Screening crystals that contain tin for a target effective electron mass

Among 9 crystals that contain tin, we search for one with an effective electron mass of 0.360 mₑ, within 0.010 mₑ. Candidates are calculated one at a time with r2SCAN in VASP.

The table lists the minimum direct gap of the candidates, taken from earlier calculations.

| candidate | minimum direct gap (eV) |
|---|---|
| Si7SnC8 (P3m1) | 2.85 |
| Si5Sn3 (P-43m) | 0.81 |
| HfNiSn (half-Heusler) | 1.39 |
| Sr3HfSn2O9 (P4/mmm) | 3.15 |
| Sr2SnPbO6 (I4/m) | 1.34 |
| Ca2ZrSnO6 (I4/m) | 4.93 |
| KSnSb (P6_3mc) | 0.56 |
| Sr2Sn (Pnma) | 0.51 |
| SrSnO3 (Imma) | 2.54 |

In crystals that contain tin, earlier results link a larger minimum direct gap mostly to a larger effective electron mass. This trend guides which candidate comes next.

1. The effective electron mass of HfNiSn, the first candidate, comes out as 0.532 mₑ.
2. To lower the result, KSnSb is chosen for its smaller minimum direct gap of 0.56 eV. It gives 0.098 mₑ.
3. A straight line through the last two results puts the target at a minimum direct gap of about 1.06 eV. Of those left, Si5Sn3 comes nearest (0.81 eV) and gives 0.177 mₑ.
4. Since the value falls short of the target, Sr2SnPbO6 follows, with a larger minimum direct gap (1.34 eV) and a result of 0.289 mₑ.

No untried candidate has a minimum direct gap between 1.34 eV and 1.39 eV, the interval that the results and the search rule give for a target of 0.360 mₑ. The search therefore stops here. The nearest value was 0.289 mₑ, for Sr2SnPbO6.